Which of 11 films that contain zirconium has a density of states near the Fermi level of 0.52 states/eV per atom, within 0.03 states/eV per atom, is examined here with PBEsol in Quantum ESPRESSO 7.5, the density of states near the Fermi level being calculated for one candidate at a time. Values of the mean nearest-neighbour distance are available from earlier calculations for all candidates and are collected in the table below.

| candidate | crystal structure | film | mean nearest-neighbour distance (Å) |
|---|---|---|---|
| Zr3CN2(001) | Immm | 4.9 Å | 2.2300 |
| Zr4CN3(10-10) | – | 11 Å, C at the surface | 2.2537 |
| ZrTa2(100) | I4/mmm | 8.4 Å | 2.7654 |
| Zr3Cu2Rh(100) | Cmmm | 9.1 Å | 2.6839 |
| Zr2TaC3(10-10) | P-3m1 | 8.4 Å | 2.1571 |
| ZrHfNbN3(010) | Imm2 | 4.5 Å | 2.1894 |
| Zr3HfNbN5(010) | Imm2 | 9.0 Å | 2.1863 |
| ZrRuAs(10-10) | P-62m | 11.3 Å | 2.5706 |
| ZrHfN2(11-20) | P-6m2 | 4.7 Å | 2.1016 |
| Zr2SeC(11-20) | R-3m | 6.9 Å | 2.3584 |
| ZrAlCu2(110) | Heusler | 6.6 Å | 2.6389 |

Among films that contain zirconium, a larger mean nearest-neighbour distance has been found in earlier results to go mostly with a higher density of states near the Fermi level, and the selection was guided accordingly.

A value of 1.36 states/eV per atom is found for the first candidate, ZrTa2(100). To lower the result, a crystal with a smaller mean nearest-neighbour distance is selected: Zr2TaC3(10-10) (2.1571 Å). Its calculation yields 0.40 states/eV per atom. A straight-line estimate through the latest two results gives a mean nearest-neighbour distance of about 2.2331 Å. Of the candidates not yet calculated, Zr3CN2(001) lies nearest, at 2.2300 Å, and yields 0.33 states/eV per atom. The result for Zr3CN2(001) moved away from the target, contrary to the rule of thumb, so the mean nearest-neighbour distance alone does not decide the outcome. The search is nevertheless continued. To raise the result, a crystal with a larger mean nearest-neighbour distance is selected: Zr2SeC(11-20) (2.3584 Å). Its calculation yields 0.53 states/eV per atom. This crystal is therefore the one that was sought, and the search was concluded after four runs.